## The biaxial strain in the (0001) plane at which W2Mo (CdI2 type) reaches a chosen volume per atom

The question is which biaxial strain in the (0001) plane gives W2Mo (CdI2 type) a volume per atom of 15.689 Å³, to within 0.040 Å³, and it is answered by PBE calculations in CP2K. Here the available settings are -1.5, 0, +1.5 and +3 %, and results exist for no others.

The first run, at +1.5 %, gives 16.233 Å³.

As the value we have is too high, we use the fact that stretching a crystal usually gives it more volume to decide where to go next. This points to -1.5 %, for which the calculation gives 15.680 Å³.

Since this lies within the tolerance of the target value, we stop here, having made two runs in total.

Interpolating between the runs, we estimate that a value of exactly 15.689 Å³ would lie at about -1.45 %.